I looked for the biaxial strain in its plane at which Bi2Te2Se (single layer) has a mean nearest-neighbour distance of 3.0481 Å, within 0.0010 Å. The runs used PET-OMat-S in UPET 0.3.1. The calculations can only be done at 0, +1, +2 and +3 %, so those are the values to pick from.

The first run, at 0 %, gave 3.0410 Å. The value so far is too low. We know that stretching a crystal usually moves its atoms apart. So I tried +1 % next. It gives 3.0485 Å. This lies within the tolerance of the target. The search took two runs.